**Finding a suitable shear modulus among crystals that contain aluminium**

Which of 10 crystals that contain aluminium has a shear modulus of 83.04 GPa, to within 3.00 GPa? We calculate the shear modulus for one candidate at a time, using PBE in GPAW 26.7.0.

The table below lists the formation energy of each candidate, taken from earlier calculations.

```
candidate       structure  formation energy (eV/atom)
Al2GaSbAs2             Cm                       -0.33
AlRu            CsCl type                       -0.63
YAlN2              P4/mmm                       -1.00
AlRu2Mo           Heusler                       -0.29
Al2InP3              P3m1                       -0.48
Al3Ga3Bi2SbAs3         Cm                       -0.19
Sc3AlC              Pm-3m                       -0.64
Li2AlGaGe2            R3m                       -0.28
Al2AsP              P-4m2                       -0.55
Al4BiSb3            P-4m2                       -0.11
```

We can use earlier results for crystals that contain aluminium here: those with a higher formation energy mostly have a lower shear modulus, so this guides the choice.

First, Al2InP3: the calculation gives 40.69 GPa. Since the value is too low, we look for a lower formation energy. Sc3AlC has -0.64 eV/atom, and its result is 84.77 GPa. That is close enough to the target of 83.04 GPa, so the search ends with this crystal.